# Mean nearest-neighbour distance of Hf2MoN3 (P-3m1) as a function of biaxial strain in the (0001) plane, and where it meets the target

The task was to find, by calculation with PBE in VASP, the biaxial strain in the (0001) plane at which Hf2MoN3 (P-3m1) has a mean nearest-neighbour distance of 2.218 Å within 0.001 Å. I should say that runs are possible at -1.2, 0, +1.2 and +2.4 % and at nothing in between.

Starting at 0 %, the result was 2.220 Å. The value so far is too high. Since stretching a crystal usually moves its atoms apart, the next setting belongs on the side that corrects this, so I tried -1.2 %, which gives 2.218 Å. That meets the target within the tolerance, so there was no need to go further. In all, the search used two runs.